Selection of a crystal by mean nearest-neighbour distance from crystals of space group P3m1 that contain arsenic

The question is which of 11 crystals of space group P3m1 that contain arsenic has a mean nearest-neighbour distance of 2.1688 Å, within 0.0200 Å. The mean nearest-neighbour distance is calculated with LDA in CP2K 2026.2, one candidate at a time. The candidates are listed below together with their known mean atomic masses.

| candidate | mean atomic mass (u) |
|---|---|
| AlBAs2 | 46.9 |
| Al6SbAs5 | 54.9 |
| Ni3Si5As | 43.5 |
| ZnPbAsP | 94.6 |
| Ga3AsPN | 54.8 |
| VAsCl | 53.8 |
| YGa2B3As6 | 59.2 |
| CaZn2BiAs | 90.9 |
| GaSb2As3 | 89.7 |
| In2AsP | 83.9 |
| CaSn2BiAs | 112.3 |

The choice was guided by earlier results for crystals of space group P3m1 that contain arsenic, in which a higher mean atomic mass usually accompanied a larger mean nearest-neighbour distance.

A calculation for GaSb2As3, the first candidate, yields 2.5653 Å.

This is too high, so a crystal with a lower mean atomic mass is taken next: AlBAs2, with a mean atomic mass of 46.9 u. It gives 2.1642 Å.

This crystal is therefore the one that was sought, and the search ended there.